In this example we search 10 films with (10-11) faces for one with a surface energy of 2.0 J/m², within 0.1 J/m². Each candidate's surface energy is calculated in turn with PBEsol in VASP.

From earlier calculations we already know the mean nearest-neighbour distance of each candidate:

| candidate | crystal structure | film | mean nearest-neighbour distance (Å) |
|---|---|---|---|
| PdRh(10-11) | R-3m | 9.3 Å | 2.6299 |
| CaZn2Sb2(10-11) | P-3m1 | 10.2 Å | 2.7184 |
| NiCu4(10-11) | R-3m | 6.5 Å | 2.4334 |
| Ni3S2(10-11) | R32 | 12.0 Å | 2.1982 |
| TaN(10-11) | P-62m | 9.7 Å | 2.0434 |
| Fe2Ni(10-11) | CdI2 type | 9.9 Å | 2.3843 |
| LaCu2(10-11) | P6/mmm | 10.5 Å | 2.6000 |
| Al4Cd(10-11) | R-3m | 7.5 Å | 2.7291 |
| Ti2O3(10-11) | R-3c | 8.3 Å | 1.9043 |
| Sn4As3(10-11) | R-3m | 7.0 Å | 2.7442 |

Earlier results for films with (10-11) faces show that those with a larger mean nearest-neighbour distance mostly have a lower surface energy. We use this to guide our choice.

1. Our first calculation is for TaN(10-11), and it gives 2.7 J/m².
2. Since the value is too high, we look for a larger mean nearest-neighbour distance. Fe2Ni(10-11) has 2.3843 Å, and its result is 2.4 J/m².
3. That is too high, so we pick a crystal with a larger mean nearest-neighbour distance: LaCu2(10-11), whose mean nearest-neighbour distance is 2.6000 Å. It gives 1.0 J/m².
4. Fitting a straight line to the last two results, we expect the target near a mean nearest-neighbour distance of 2.4459 Å. We try NiCu4(10-11), the nearest remaining candidate at 2.4334 Å, and get 2.0 J/m².

That falls within the tolerance, so the search among the crystals is complete.